The aim is to find the strain along [110] under uniaxial stress at which the maximum zone-centre phonon frequency without LO shift of Al2SbP (P-4m2) reaches 377.8 cm⁻¹, within 0.4 cm⁻¹. This is determined by calculations with PBEsol in VASP. The setting can take only the values -1.2, 0, +1.2 and +2.4 %, and no others are available for calculation.

The first run, at 0 %, gives 383.3 cm⁻¹.

The value lies above the target. To establish the direction, a second run is made at +2.4 %, with the result 377.7 cm⁻¹.

This result lies within the tolerance, and the search ended.